**Finding the strain along [0001] under uniaxial stress that gives GaInN2 (R3m) a chosen transverse strain**

My aim was to find the strain along [0001] under uniaxial stress for which the transverse strain of GaInN2 (R3m) comes to 0.261 % with an accuracy of 0.020 %. I did this with PBEsol in VASP. Runs were possible only at -1, -0.5, +0.5 and +1 %, so I had to choose from these values.

I started at +0.5 % and got -0.120 %. Because a crystal that is stretched in one direction usually shrinks across it, and my value was too low, I tried -1 % next and obtained 0.249 %. Since this lies within the tolerance, I took it as the final result and stopped.